This search looks for the biaxial strain in the (10-10) plane that brings the strain normal to the plane of Na3AsP2H18 (P-3m1) to -1.2 %, to within 0.1 %, using PBE in VASP. Because runs can only be performed at -1.5, -0.75, +0.75 and +1.5 %, the question comes down to choosing among these settings.

A first calculation at +0.75 % yields -0.6 %. So far the result is too high. Physics offers a guide here: a crystal that is stretched in a plane usually gets thinner across it. Following that hint, the next run uses +1.5 % and yields -1.2 %. This result is close enough to the target of -1.2 %, and the search stops.